Question: which of 14 crystals that contain cadmium has a minimum direct gap of 0.65 eV, within 0.08 eV? The minimum direct gap is calculated with PBEsol in the unnamed plane-wave code, one candidate at a time. Formation energy for each candidate, from earlier calculations:

```
candidate      structure  formation energy (eV/atom)
BeCd2Se3            P3m1                       -0.54
MgCdTe2            I-42d                       -0.60
GaCd2AgSe4         I-42m                       -0.49
V2CdO6              C2/m                       -2.14
BeCd5Te4Se2         P3m1                       -0.39
MgCd3Te2Se2         P3m1                       -0.57
Ca2CdSe2F2         P-4m2                       -2.40
Mg2ZnCdO4           Pmm2                       -1.93
CdPb6Se7            R-3m                       -0.53
CdPb3Te4            R-3m                       -0.34
Cd2SeS              P3m1                       -0.60
ZrCdN2              P3m1                       -0.82
Zn2CdSn3Se3S3       P31m                       -0.40
Mg2ZnCd2S5          Imm2                       -0.98
```

For crystals that contain cadmium, earlier results indicate that the minimum direct gap is mostly smaller where the formation energy is higher. The search uses this to decide which candidate to try.

Starting with V2CdO6 gives a minimum direct gap of 2.54 eV.

This is too high. The next candidate is Zn2CdSn3Se3S3, whose formation energy is higher, at -0.40 eV/atom. It gives 0.74 eV.

Too high, so the search moves to a higher formation energy. CdPb3Te4 has -0.34 eV/atom and gives 0.66 eV.

That matches 0.65 eV. Search done after three runs.